### Tuning the density of Ba2NbFeO6 (P4/mmm) by biaxial strain in the (001) plane

The question is which biaxial strain in the (001) plane gives Ba2NbFeO6 (P4/mmm) a density of 6.327 g/cm³, within 0.020 g/cm³. It was answered by calculations with PBE in VASP 6.6.1. Calculations are available only at the following settings: -3, -1.5, 0, +1.5 and +3 %.

The first run, at 0 %, gives 6.238 g/cm³.

The value so far is too low. Since stretching a crystal usually lowers its density, the next setting to try is −3 %, which gives 6.391 g/cm³.

A straight-line estimate through the last two runs lands at about −1.7 %. Since −1.5 % is the nearest available setting, that was run next, giving 6.316 g/cm³.

That meets the target within the tolerance, which ends the search after three runs.